In this part I wanted to find out at which biaxial strain in the (0001) plane the volume per atom of Ni4CuAgSn2 (R-3m) reaches 13.769 Å³, within 0.030 Å³. To answer this I ran calculations with PET-OMat-S in UPET. My calculations are limited to the settings -1.6, -0.8, 0, +0.8 and +1.6 %.

My first run, at 0 %, gave 14.024 Å³. Because stretching a crystal usually gives it more volume, and my value was too high, I tried -1.6 % next and obtained 13.772 Å³. Because this result is within the tolerance of the target, I did not need any further runs.